For TiAl3 (I4/mmm), the biaxial strain in the (001) plane is sought at which the maximum zone-centre phonon frequency without LO shift equals 320.9 cm⁻¹ to within 2.0 cm⁻¹. The calculations use SevenNet-l3i5 in SevenNet 0.13.0. Runs may be made at -0.75, 0, +0.75 and +1.5 %. No other settings are possible.

At +1.5 %, the first calculation yields 300.8 cm⁻¹.

Since the first run was made at an extreme setting and returned a value that was too low, the search can continue in one direction only. The next run used 0 % and gave 321.9 cm⁻¹.

This agrees with the target of 320.9 cm⁻¹ within the tolerance. The search stops.